For Ge2N2O (Cmc2_1), the biaxial strain in the (001) plane is sought that gives a band gap of 2.38 eV, with a tolerance of 0.01 eV. All runs use PBE in GPAW 26.7.0. Calculations can be carried out at the following settings only: 0, +0.5, +1 and +1.5 %.

First setting: +0.5 %. Result: 2.43 eV. The value exceeds the target, and one run does not show which way to go, so +1 % is tried next. It gives 2.38 eV. This is within the tolerance, and the search ends.